A crystal with a chosen band gap among crystals with the wurtzite structure

Among 9 crystals with the wurtzite structure, the task is to find one with a band gap of 0.337 eV, within 0.050 eV. Candidates were run with WC in Quantum ESPRESSO, one by one. For reference, here is the formation energy of every candidate, taken from previous calculations.

| candidate | formation energy (eV/atom) |
|---|---|
| MgSe | -1.23 |
| BAs | -0.01 |
| WAs | 0.43 |
| NbN | -0.90 |
| WP | 0.07 |
| ZnTe | -0.38 |
| WC | 0.46 |
| AlSb | -0.13 |
| WN | -0.21 |

Earlier data on crystals with the wurtzite structure point the way here. Those with a higher formation energy mostly show a smaller band gap.

Starting with ZnTe, the calculated band gap is 1.255 eV. Too high, so we looked for a higher formation energy. The choice is WP, whose formation energy is 0.07 eV/atom, and the result is 0.000 eV. A linear estimate from the last two results points to a formation energy near -0.05 eV/atom. The closest remaining candidate is BAs, at -0.01 eV/atom, which yields 1.026 eV. No match found. The guiding rule and the data gathered point to a formation energy from -0.01 eV/atom to 0.07 eV/atom, and none of the remaining candidates has one in that interval. Closest so far: WP, with 0.000 eV.